## Crystals of three elements: search for a crystal with the required longitudinal speed of sound

Calculations with PET-MAD-S 1.6 in UPET 0.3.1 were run one candidate at a time to find which of 10 crystals of three elements gives a longitudinal speed of sound of 5.27 km/s within 0.10 km/s. Values of mean nearest-neighbour distance for all candidates, taken from previous calculations, were as follows.

| candidate | mean nearest-neighbour distance (Å) |
|---|---|
| Al3CuPt (P3m1) | 2.478 |
| SnPb3Te4 (C2/m) | 3.233 |
| HfWC2 (P4/mmm) | 2.227 |
| ZrHf3N4 (Pm-3m) | 2.274 |
| TiSeO4 (Cmmm) | 1.976 |
| Ti3Ru2W (P4/mmm) | 2.680 |
| Ga2BN3 (R3) | 1.712 |
| LiNbO3 (R3c) | 1.911 |
| W2Si3Ge (Cm) | 2.598 |
| YMgAg (P6_3/mmc) | 2.963 |

For crystals of three elements, earlier results indicated that the longitudinal speed of sound was mostly lower where the mean nearest-neighbour distance was larger. The search made use of this.

1. The initial candidate, W2Si3Ge, yielded a longitudinal speed of sound of 6.23 km/s.
2. Since the value exceeded the target, Ti3Ru2W was chosen for its larger mean nearest-neighbour distance of 2.680 Å. The result was 5.31 km/s.

This crystal fulfilled the target, 5.27 km/s, and the search ended after two runs.